# Screening single layers by ionisation energy

The question is which of 17 single layers has an ionisation energy of 6.03 eV, within 0.10 eV. We calculate the ionisation energy one candidate at a time, with PBE0@PBE in GPAW 26.7.0. The geometry of each crystal comes from an earlier relaxation with r2SCAN. From earlier calculations we already know the band gap of every candidate. They are collected here.

| candidate | band gap (eV) |
|---|---|
| Cd2I2BrCl | 4.21 |
| PtSnSe4 | 2.20 |
| Al3GaTe4 | 2.67 |
| ZrHf3S8 | 2.88 |
| BaIn2Te4 | 1.82 |
| HfSnO3 | 5.44 |
| GaS | 3.95 |
| AlSe | 3.36 |
| PbBr2 | 4.33 |
| BaSb2Te4 | 1.86 |
| GaTe | 2.81 |
| Cd2Br3Cl | 5.26 |
| ZrHf3Se8 | 2.09 |
| Mg2Br3Cl | 5.52 |
| BaBi2Te4 | 2.23 |
| WSe2 | 2.65 |
| AlTe | 2.78 |

For single layers, earlier results suggest that where the band gap is larger, the ionisation energy is mostly higher as well. That points us toward the next candidate.

Our first choice is WSe2. The result is 5.67 eV. We are below the target, so we move to a larger band gap and take AlSe (3.36 eV). The result is 6.63 eV. Treating the last two results as lying on a straight line, we expect the target near a band gap of 2.92 eV. We take ZrHf3S8, whose band gap of 2.88 eV is closest, and get 7.32 eV. The result for ZrHf3S8 moved away from the target, against the rule of thumb, so the band gap is not all that counts. We continue with the search. We are above the target, so we move to a smaller band gap and take Al3GaTe4 (2.67 eV). The result is 5.59 eV. The value falls short, so we go to GaTe, whose band gap of 2.81 eV is larger. We obtain 6.01 eV. That matches the target of 6.03 eV, so this crystal is the one sought.